**Searching among magnesium-doped crystals that contain oxygen for a target change in volume per atom**

Among 9 magnesium-doped crystals that contain oxygen, we look for a change in volume per atom of 1.17 %, allowing a tolerance of 0.10 %. The change in volume per atom is computed with PBEsol in VASP, one candidate at a time.

Values of the distance to the site's neighbours are already available for all candidates from earlier calculations and are summarized in the following table.

```
candidate   crystal structure                      defect  mean distance to neighbours (Å)
GaInO3                    R32  Mg-doped, cell of 40 atoms                            2.126
NaLiNb2O6                  R3  Mg-doped, cell of 40 atoms                            2.151
NaLiTaNbO6                 R3  Mg-doped, cell of 40 atoms                            2.159
AlFeBi2O6                  R3  Mg-doped, cell of 40 atoms                            2.064
La2AlFeO6                 R-3  Mg-doped, cell of 40 atoms                            2.009
TiZnO3                   C2/m  Mg-doped, cell of 30 atoms                            2.107
Al2O3                    C2/m  Mg-doped, cell of 30 atoms                            2.057
Ga2O3                    R-3c  Mg-doped, cell of 40 atoms                            2.066
CaH2CClO3                C2/m  Mg-doped, cell of 32 atoms                            2.316
```

Earlier results for magnesium-doped crystals that contain oxygen show a tendency for the change in volume per atom to be smaller when the distance to the site's neighbours is larger. This is used to guide the selection.

A first calculation for Mg-doped CaH2CClO3 yields −3.26 %. The value falls short of the target, so we turn to a smaller distance to the site's neighbours and calculate Mg-doped AlFeBi2O6 (2.064 Å), which yields 0.87 %. The last two results define a straight line that reaches the target at a distance to the site's neighbours of about 2.046 Å. The nearest candidate still available is Mg-doped Al2O3, with 2.057 Å, and its result is 1.91 %. For the wanted crystal, the guiding rule and the computed results point to a distance to the site's neighbours in the range from 2.057 Å to 2.064 Å. None of the candidates not yet tried lies within that range, and so the search stops after the three runs. The nearest value we obtained was 0.87 %, for Mg-doped AlFeBi2O6.